Our question concerns NiGe (Pnma): what biaxial strain in the (001) plane brings its mean nearest-neighbour distance to 2.3332 Å, give or take 0.0009 Å? To find out, we run PET-OMAD-S calculations in UPET. The calculations in this exercise can only be run at the following settings: -1, 0, +1 and +2 %.

A first run at 0 % gives a value of 2.3270 Å.

Since the value is too low and stretching a crystal usually moves its atoms apart, there is no need to test settings on the other side. The next run, at +2 %, produces 2.3398 Å.

Fitting a straight line through the last two runs, we expect the target at about +1.0 %, so the next run is at +1 %, the nearest possible setting. It gives 2.3331 Å.

Since the value now falls within the tolerance, no further runs are needed, and the search finishes after three runs.